Candidates come from a set of 14 point defects in crystals that contain indium, and MACE-MPA-0+D3(BJ) calculations in MACE give the substitution energy of each in turn until one reaches −1.0 eV, within 0.2 eV. The table below collects the change in volume per atom of the candidates from earlier calculations.

```
candidate    crystal structure                                                                defect  change in volume (%)
Ga3InSe4                  P3m1                                            Si-doped, cell of 32 atoms                −1.946
AlIn3O6                     R3                                            Zn-doped, cell of 40 atoms                 1.893
Ga3InSb2As2               P3m1  Mg-doped, +1.6% biaxial strain in the (0001) plane, cell of 32 atoms                 0.096
GaInN2                    P3m1                                             P-doped, cell of 36 atoms                 2.951
GaIn2Se3                    P1                                            Sn-doped, cell of 36 atoms                 0.349
Y3InN4                    R-3m                                            Sn-doped, cell of 32 atoms                −0.706
LiInAsCl                   R3m                                            Se-doped, cell of 28 atoms                −0.071
GaInO3                     R32                                            Hg-doped, cell of 40 atoms                 2.643
In5AgSe4S4               P-42m                                            Al-doped, cell of 28 atoms                −1.862
Y2ScInN4                 I-4m2                                            Si-doped, cell of 32 atoms                 4.024
GaIn3O6                     R3                                            Al-doped, cell of 40 atoms                −0.865
Ga3InSe3S                 P3m1                                            Ge-doped, cell of 32 atoms                −0.638
Al2In3As5                  R3m                                            Hg-doped, cell of 40 atoms                −0.073
Ga2In2Se3S                P3m1                                            Br-doped, cell of 32 atoms                 0.721
```

Earlier results for point defects in crystals that contain indium show that those with a larger change in volume per atom mostly have a higher substitution energy. This guides the choice of the next candidate.

The search begins with Zn-doped AlIn3O6. Its substitution energy comes out at 4.7 eV.

Too high, so we turn to Al-doped In5AgSe4S4, whose change in volume per atom of −1.862 % is smaller. It gives −0.9 eV.

The search therefore ends with this crystal as the one sought.